### Which of the crystals of space group C2/m has the required minimum direct gap

Which of 8 crystals of space group C2/m has a minimum direct gap of 0.441 eV, within 0.090 eV? We calculated the minimum direct gap for one candidate at a time with PBEsol+D3(BJ) in GPAW 26.7.0. Relaxation of the structures had been done with r2SCAN+D3(BJ) ahead of these runs.

Known values of the mean atomic mass for the candidates are as follows.

```
candidate    mean atomic mass (u)
Cd3Bi2S2Cl8                 73.53
GaSe                        74.35
BiBr                       144.44
Sn3Se2S4                    71.37
Hg3Bi2S2Cl8                 91.16
Zn3Bi2S2Cl8                 64.12
BiCl                       122.22
SiCl3                       33.61
```

The choice is guided by earlier results for crystals of space group C2/m: in these, a higher mean atomic mass usually comes with a smaller minimum direct gap.

For Zn3Bi2S2Cl8, the first candidate, the minimum direct gap is 2.690 eV. Above the target, hence a higher mean atomic mass: BiCl, with 122.22 u, gives 0.468 eV. So this is the one, and the search is complete after two runs.